At which pressure does the mean nearest-neighbour distance of BaTiO3 (cubic perovskite) come to 2.180 Å, within 0.001 Å? We answer this with calculations using PBE in GPAW. Runs are possible only at 0, 1.5, 3 and 4.5 GPa, and the search therefore stays within this set.

The first run, at 1.5 GPa, gives 2.175 Å. The current value is too low. Since pressure usually brings the atoms closer together, the search moves to 0 GPa, which gives 2.182 Å. The search ends without a match. Settings 0 GPa and 1.5 GPa sit next to each other and their results enclose 2.180 Å, yet both miss the tolerance. The nearer one is 0 GPa at 2.182 Å. Interpolating linearly between them gives roughly 0.4 GPa.